The target is a maximum zone-centre phonon frequency without LO shift of 3201.05 cm⁻¹ for H2C11OF4 (P-1), within 5.00 cm⁻¹. The setting to vary is the pressure. Each run uses PET-MAD-S 1.6+D3(BJ) in UPET. The search is limited to the settings 0, 2, 4 and 6 GPa.

We start at 4 GPa. The result is 3275.04 cm⁻¹. Too high. A single run cannot show the direction. The next run is at 2 GPa. It yields 3238.08 cm⁻¹.

A straight line through the last two runs reaches the target at about 0.0 GPa. The nearest available setting is 0 GPa. It gives 3198.50 cm⁻¹. That lies within the tolerance. The search took three runs.